The biaxial strain in the (0001) plane required for a given strain normal to the plane of SiO2 (P6_3/mmc)

The aim is to establish the biaxial strain in the (0001) plane for which the strain normal to the plane of SiO2 (P6_3/mmc) lies within 0.200 % of 1.027 %. To this end, runs at several settings were made with PBEsol in VASP 6.6.1. The available settings are restricted to -2.4, -1.2, +1.2 and +2.4 %, and no intermediate values can be computed.

The search begins at +2.4 %, where the value obtained is −1.692 %.

The value obtained so far is too low. Since a crystal that is stretched in a plane usually gets thinner across it, the next run is made at +1.2 %, which gives −0.870 %.

A linear estimate from the last two results places the target near −1.6 %. The run is therefore made at −1.2 %, the closest setting available, and yields 0.915 %.

The deviation from the target is within the tolerance, and the search ends here.

All runs discussed in this entry are summarised in the table below, in chronological order.

```json
[
  {"strain (%)": 2.4, "normal strain (%)": -1.692},
  {"strain (%)": 1.2, "normal strain (%)": -0.870},
  {"strain (%)": -1.2, "normal strain (%)": 0.915}
]
```